We sought the biaxial strain in the (0001) plane at which the density of ZnCdO2 (P3m1) reached 6.26 g/cm³ to within 0.01 g/cm³, using r2SCAN calculations in VASP. The available runs covered -1.5, -1, -0.5 and 0 % and no other settings.

A first run at 0 % gave 6.19 g/cm³. The value was too low. Since stretching a crystal usually lowers its density, the next run used -0.5 %, which gave 6.22 g/cm³. From a straight line through the last two points, the target lay at about -1.17 %. The run at -1 %, the nearest setting, gave 6.26 g/cm³. The value was within the tolerance, which ended the search.